# The pressure at which GaN (zinc blende) reaches a chosen width of the top valence band

The question was at which pressure the width of the top valence band of GaN (zinc blende) comes to 3.87 eV, within 0.01 eV. I answered it by calculations with LDA in the unnamed code. Please keep in mind that the runs are restricted to -1, 0, 0.9 and 2.1 GPa.

A first run at 0.9 GPa gave a value of 3.89 eV.

The result is too high, but a single run cannot indicate the direction. A second run at 0 GPa gave 3.87 eV. As this is within the tolerance, no further runs were needed. The search took two runs in total.